Among 14 crystals of space group Pmm2, we look for one with a maximum zone-centre phonon frequency without LO shift of 354.99 cm⁻¹ within 20.00 cm⁻¹, calculating candidates one at a time with PBEsol in the unnamed plane-wave code. Earlier calculations give the following values of volume per atom for the candidates.

```
candidate   volume per atom (Å³)
AlCuRh2                     13.1
Al2GaInSb4                  30.3
ZnHgSeS                     23.7
GaIn5SbP5                   25.8
TaNbN2                      10.6
GaIn5AsP5                   24.9
AlGa3Bi3N                   24.8
CdPbSeS                     31.2
HfTi2Pb3O9                  13.2
InBAsP                      18.7
HfNbN2                      11.2
ZrTiGePbO6                  13.4
Ga4SbAs2P                   23.3
GaIn5BiP5                   26.2
```

For crystals of space group Pmm2, earlier results indicate that the maximum zone-centre phonon frequency without LO shift is mostly lower where the volume per atom is larger. This guides the choice. First, ZrTiGePbO6 is calculated, giving 781.50 cm⁻¹. This is too high, so a crystal with a larger volume per atom follows: Al2GaInSb4 (30.3 Å³), which gives 314.67 cm⁻¹. Too low. The next candidate has a smaller volume per atom: GaIn5BiP5, at 26.2 Å³, gives 320.35 cm⁻¹. This is too low, so a crystal with a smaller volume per atom follows: GaIn5AsP5 (24.9 Å³), which gives 336.49 cm⁻¹. This is within tolerance: GaIn5AsP5 gives 336.49 cm⁻¹, found in four runs.